The goal here is to find, among 13 films that contain indium, one with an ionisation energy of 3.9 eV, within 0.1 eV. Candidates were calculated one after another with LAK in VASP. Be aware that the structures were not relaxed with the same method. The relaxation was done earlier with PBEsol.

The table lists the band gap of the candidates, as obtained in earlier calculations.

| candidate | crystal structure | film | band gap (eV) |
|---|---|---|---|
| In2O3(110) | C2/m | 9.5 Å | 1.50 |
| In2SbP(110) | – | 8 Å, Sb at the surface | 0.79 |
| GaIn4As2P3(11-20) | R3m | 4.2 Å | 2.03 |
| Ga4InP5(11-20) | R3m | 5.9 Å | 0.90 |
| Al2GaInSb4(010) | Cm | 6.6 Å | 0.24 |
| ScAlInN3(010) | Imm2 | 8.9 Å | 2.09 |
| Ga3In2As3P2(010) | Imm2 | 8.1 Å | 1.26 |
| Al2GaInP4(010) | Cm | 5.9 Å | 0.94 |
| Sc5Al3In2N10(11-20) | – | 8 Å, In at the surface | 0.51 |
| InAs(110) | zinc blende | 17.2 Å | 1.03 |
| ScInN2(001) | I4_1/amd | 9.1 Å | 0.72 |
| InAgO2(11-20) | R-3m | 9.9 Å | 0.91 |
| ScInO3(100) | C2/m | 11.5 Å | 2.59 |

Earlier data on films that contain indium point the way here. Those with a larger band gap mostly show a higher ionisation energy. Starting with In2SbP(110), the calculated ionisation energy is 4.4 eV. That is too high, so a crystal with a smaller band gap comes next: Sc5Al3In2N10(11-20), with a band gap of 0.51 eV. It gives 3.8 eV. This crystal meets the target of 3.9 eV and is the one we wanted. The search took two runs.